**Mean nearest-neighbour distance as a selection criterion for crystals of space group P3m1**

Among 13 crystals of space group P3m1, one is sought whose mean nearest-neighbour distance lies within 0.0100 Å of 2.5584 Å. The mean nearest-neighbour distance is obtained candidate by candidate from PBE calculations in GPAW.

The known mean atomic masses of the candidates are as follows.

| candidate | mean atomic mass (u) |
|---|---|
| MgZnO2 | 30 |
| Ga2SbAs | 84 |
| In2SbAs | 107 |
| GePb2SeS2 | 105 |
| MgZn2Te3 | 90 |
| ZnBeCdTe3 | 95 |
| Al2SbAs | 63 |
| Zn5PbSe3S3 | 72 |
| InCu | 89 |
| TaNbSi | 101 |
| Mg2SeS | 40 |
| CuPtAsI | 115 |
| AlIn2Sb2As | 96 |

The choice is guided by earlier results for crystals of space group P3m1, in which a higher mean atomic mass is mostly accompanied by a larger mean nearest-neighbour distance.

Starting with MgZnO2, one obtains 1.9963 Å. The value lies below the target, so TaNbSi, whose mean atomic mass of 101 u is higher, is calculated next, giving 2.5581 Å. With the target of 2.5584 Å met within the tolerance, the search ends here, after two runs, with this crystal.